# Matching a required mean nearest-neighbour distance within a set of crystals of space group I4/mmm

The task: among 12 crystals of space group I4/mmm, find one with a mean nearest-neighbour distance of 2.540 Å, give or take 0.030 Å. Each candidate is calculated separately with PET-OMat-S, using UPET. To guide the choice, we use the mean atomic mass, which is known for all candidates:

\begin{tabular}{lr}
\hline
candidate & mean atomic mass (u) \\
\hline
ScNbSi4 & 41.7 \\
Co2RuSi6 & 43.0 \\
Ti2Nb2CN3 & 41.9 \\
Co3Cu2Pt2 & 99.2 \\
LiCu2Sb2 & 75.5 \\
HfCuGe & 104.9 \\
Sn3Te2S & 107.2 \\
Sn4PbTe5 & 132.0 \\
SrC2 & 37.2 \\
Co2Ni3Si10 & 38.3 \\
LuGa2Ni2 & 86.4 \\
YAl8Fe4 & 40.6 \\
\hline
\end{tabular}

For crystals of space group I4/mmm, earlier results show the mean atomic mass and the mean nearest-neighbour distance mostly rising together, so a higher mean atomic mass suggests a larger mean nearest-neighbour distance. That guides our choice.

1. Our first calculation is for Co2RuSi6, and it gives a mean nearest-neighbour distance of 2.339 Å.
2. Since the result is too low, LuGa2Ni2 comes next. Its mean atomic mass of 86.4 u is higher. The calculation gives 2.502 Å.
3. Drawing a straight line through the last two points, we expect the target near a mean atomic mass of 96.5 u. The closest candidate left is Co3Cu2Pt2, at 99.2 u. Its result is 2.536 Å.

The result is close enough, so the search can stop here with this crystal.